At which biaxial strain in the (001) plane does the electron mean free path at 300 K of YS (rock salt) reach 5.51 nm, within 0.07 nm? We answer this with calculations using PBEsol in the unnamed code. The runs are limited to -1.6, -0.8, 0, +0.8 and +1.6 %.

At 0 %, the first run gives 5.16 nm. Too low so far. A single run cannot show the direction. We therefore try +0.8 %, which gives 4.75 nm. A straight line through the last two runs reaches the target at about -0.68 %. The nearest available setting is -0.8 %. It gives 5.49 nm. The value lies within the tolerance. We stop after three runs.